# Screening crystals that contain titanium by minimum direct gap

Here is the search for a minimum direct gap of 3.0 eV, within 0.1 eV, among 12 crystals that contain titanium. The minimum direct gap was calculated for one candidate at a time, with LDA in GPAW. Earlier calculations already give us the formation energy for every candidate, listed here:

```
candidate	formation energy (eV/atom)
TiSnO4 (I-4m2)	-2.636
ZrTiO4 (Cmmm)	-3.554
TiSi2C3 (I-4m2)	-0.083
TiIrSb (half-Heusler)	-0.809
TiSnPb2O6 (Pmm2)	-2.158
Ba2TiPbO6 (Fm-3m)	-2.759
Sr2CaTi3O9 (Cmmm)	-3.508
HfTiO4 (Pc)	-3.637
Sr2HfTiO6 (P4mm)	-3.597
NaTi2BiO6 (P4mm)	-2.730
Zr2TiSiO8 (Pmm2)	-3.291
ZrTiPb2O6 (Pmm2)	-2.705
```

Among crystals that contain titanium, a higher formation energy usually goes with a smaller minimum direct gap, at least in earlier results. That steered which candidates I picked.

1. The first candidate was TiSnPb2O6, with a minimum direct gap of 2.4 eV.
2. That is too low, so the next candidate had a lower formation energy: Zr2TiSiO8, at −3.291 eV/atom. It gave 2.3 eV.
3. So Zr2TiSiO8 broke the rule of thumb by moving away from the target, and the formation energy isn't all that matters. The search carries on from here. Being below the target, this pointed towards a lower formation energy, so I took HfTiO4 next, with a formation energy of −3.637 eV/atom, and got 3.0 eV.

So this is the crystal in question, and the search ended after three runs.